## The pressure at which Al2In2BN5 (R3m) attains a given lattice parameter c

At what pressure does the lattice parameter c of Al2In2BN5 (R3m) come to 39.69 Å, within 0.03 Å? This is settled by calculations with PBE in VASP 6.6.1. No settings other than 0, 3, 6 and 12 GPa were accessible to the calculations.

Starting at 0 GPa, the result is 39.79 Å. It is known that pressure usually shortens the lattice parameters. As the current value is too high, the next run uses 6 GPa and gives 39.49 Å. A linear estimate from the last two runs puts the target near 2.0 GPa. The closest setting available is 3 GPa, which gives 39.63 Å. Neither 0 GPa nor 3 GPa, adjacent among the available settings, gives a result within the tolerance, although the target of 39.69 Å lies between them. The better of the two is 3 GPa, with 39.63 Å. A straight line through both results meets the target at roughly 1.9 GPa.